# Matching a wanted mean nearest-neighbour distance within crystals that contain oxygen

We search 12 crystals that contain oxygen for a mean nearest-neighbour distance of 2.08 Å, within 0.02 Å, calculating one candidate after another with SevenNet-0+D3(BJ) in SevenNet 0.13.0.

Here is the mean atomic mass of every candidate, which we know beforehand.

```json
[
  {"candidate": "Ga3InO6", "structure": "Pc", "mean atomic mass (u)": 42.00},
  {"candidate": "Nb4Cu2O11", "structure": "C2/m", "mean atomic mass (u)": 39.69},
  {"candidate": "Ta2VSbO10", "structure": "Pm", "mean atomic mass (u)": 49.61},
  {"candidate": "RbCdHCO3", "structure": "P-6m2", "mean atomic mass (u)": 36.98},
  {"candidate": "Sr2TaAlO6", "structure": "Fm-3m", "mean atomic mass (u)": 47.92},
  {"candidate": "WSiO5", "structure": "I4mm", "mean atomic mass (u)": 41.70},
  {"candidate": "NaLaZr2O6", "structure": "Imm2", "mean atomic mass (u)": 44.03},
  {"candidate": "Zr2SiSnO8", "structure": "Cmm2", "mean atomic mass (u)": 38.10},
  {"candidate": "SiGe2SnO8", "structure": "Cmm2", "mean atomic mass (u)": 35.00},
  {"candidate": "SrHfTa2O8", "structure": "Cm", "mean atomic mass (u)": 63.00},
  {"candidate": "Sb3S3O2", "structure": "I4/mmm", "mean atomic mass (u)": 61.68},
  {"candidate": "BaCaTi2O6", "structure": "P4mm", "mean atomic mass (u)": 36.91}
]
```

The choice follows a trend seen for crystals that contain oxygen. Earlier results show that a higher mean atomic mass mostly comes with a larger mean nearest-neighbour distance.

The first candidate is WSiO5, and its mean nearest-neighbour distance comes out as 1.72 Å. Below the target, so a higher mean atomic mass is next: Sb3S3O2 with 61.68 u. Result: 2.34 Å. Above the target, so a lower mean atomic mass is next: Sr2TaAlO6 with 47.92 u. Result: 2.09 Å. So Sr2TaAlO6 does it: 2.09 Å, reached in three runs.